TiZnGa2 (P4/mmm): adjusting strain along [001] under uniaxial stress to reach a chosen mean nearest-neighbour distance

This search fixes the strain along [001] under uniaxial stress for which TiZnGa2 (P4/mmm) reaches a mean nearest-neighbour distance of 2.7824 Å, give or take 0.0008 Å. Calculations: PBE, CP2K. The only settings we can calculate are 0, +0.5, +1 and +1.5 %.

First run at +1 %: 2.7934 Å. So far the value is too high, and stretching a crystal usually moves its atoms apart. This points to +0.5 % as the next setting. It gives 2.7881 Å. A straight line through the last two runs reaches the target at about -0.04 %. The nearest available setting is 0 %, and it gives 2.7828 Å. The value is close enough to 2.7824 Å, so the search closes after three runs.

The following table collects the runs above in chronological order.

\begin{tabular}{lr}
\hline
strain (\%) & mean nearest-neighbour distance (Å) \\
\hline
1 & 2.7934 \\
0.5 & 2.7881 \\
0 & 2.7828 \\
\hline
\end{tabular}